Finding a crystal with a chosen formation energy among crystals that contain titanium

Which of 9 crystals that contain titanium has a formation energy of -1.0131 eV/atom, within 0.1000 eV/atom? To find out, we calculate the formation energy of one candidate after another with r2SCAN+rVV10 in the unnamed code. The following table lists the mean nearest-neighbour distance of each candidate, taken from earlier calculations.

\begin{tabular}{lrr}
\hline
candidate & structure & mean nearest-neighbour distance (Å) \\
\hline
TiSnSeS3 & P3m1 & 2.517 \\
TiSiS4 & P-4m2 & 2.215 \\
PbTiO3 & cubic perovskite & 2.125 \\
Ti3TaMn4 & C2/m & 2.559 \\
ZrTi5 & P-62m & 2.902 \\
Ti3W2MoSe12 & P-62m & 2.544 \\
TiTl4SnF12 & P-3m1 & 2.131 \\
ZrTi2Pb3O9 & P-3m1 & 2.092 \\
Ti2VCN2 & P3m1 & 2.082 \\
\hline
\end{tabular}

Earlier results for crystals that contain titanium show that those with a larger mean nearest-neighbour distance mostly have a higher formation energy. This guides the choice of the next candidate.

We start with ZrTi2Pb3O9, which gives -2.6444 eV/atom.

The result lies below the target. We therefore move to a larger mean nearest-neighbour distance and calculate Ti3W2MoSe12 (2.544 Å), which yields -0.9012 eV/atom.

Following a straight line through the last two results, the target should lie near a mean nearest-neighbour distance of 2.515 Å. The closest remaining candidate, TiSnSeS3 at 2.517 Å, gives -1.0121 eV/atom.

This crystal is the one sought, and the search ends with three runs in total.